# Matching a target formation energy within crystals of four elements

Which of 9 crystals of four elements has a formation energy of −0.918 eV/atom, within 0.090 eV/atom? I calculate the formation energy with PBEsol in VASP 6.6.1, one candidate at a time.

I start from the known mean atomic mass of the candidates, listed here.

| candidate | structure | mean atomic mass (u) |
|---|---|---|
| CsK3Ag4F12 | P422 | 45 |
| MgCu2SeS2 | P3m1 | 49 |
| Sr2TiSnO6 | Fm-3m | 44 |
| Li2AlGaSe4 | Pc | 53 |
| MnCoPdPt | P4mm | 104 |
| Li8ZrSnO8 | Amm2 | 22 |
| Hg3SnTe2Se2 | Pmmm | 142 |
| LaSc5GaN7 | Cm | 38 |
| In2Ni3Cu3Sb2 | Pmm2 | 84 |

The choice follows what earlier results show for crystals of four elements, namely that the formation energy tends to rise with the mean atomic mass. For CsK3Ag4F12, the first candidate, the formation energy comes out as −1.864 eV/atom. That is too low, so I take a crystal with a higher mean atomic mass next: In2Ni3Cu3Sb2, whose mean atomic mass is 84 u. It gives −0.045 eV/atom. The straight line through the last two results crosses the target at a mean atomic mass near 65 u. The nearest candidate still open is Li2AlGaSe4, with 53 u, and its result is −0.971 eV/atom. This is the crystal I was looking for, so the search ends here.